**Searching among crystals of three elements for a target density**

Using PBE in CP2K 2026.2, we calculate the density of 10 crystals of three elements one at a time until one comes to 5.5 g/cm³, within 0.3 g/cm³. The table below gives the known mean atomic mass of each candidate.

```json
[
  {"candidate": "ZrCo2Si2", "structure": "I4/mmm", "mean atomic mass (u)": 53.1},
  {"candidate": "ScGaN2", "structure": "C2/m", "mean atomic mass (u)": 35.7},
  {"candidate": "ZrWC2", "structure": "P-6m2", "mean atomic mass (u)": 74.8},
  {"candidate": "La2PdO4", "structure": "Cmce", "mean atomic mass (u)": 64.0},
  {"candidate": "TiPdSi2", "structure": "P2_1/m", "mean atomic mass (u)": 52.6},
  {"candidate": "HfTaSi", "structure": "Ima2", "mean atomic mass (u)": 129.2},
  {"candidate": "TaAsP", "structure": "C2/m", "mean atomic mass (u)": 95.6},
  {"candidate": "TaMoN2", "structure": "P4/mmm", "mean atomic mass (u)": 76.2},
  {"candidate": "Co2PdPt", "structure": "C2/m", "mean atomic mass (u)": 104.8},
  {"candidate": "ZrSiC2", "structure": "R3m", "mean atomic mass (u)": 35.8}
]
```

The choice is guided by what earlier results show for crystals of three elements, namely that a higher mean atomic mass mostly comes with a higher density.

The first candidate is TaAsP, with a density of 9.2 g/cm³. The result lies above the target. We therefore move to La2PdO4, with a lower mean atomic mass of 64.0 u, and obtain 6.9 g/cm³. Fitting a straight line to the last two results gives a mean atomic mass of about 44.8 u for the target. The best match left is TiPdSi2, with 52.6 u, and it gives 5.7 g/cm³. So this crystal is the answer, matching 5.5 g/cm³ closely enough.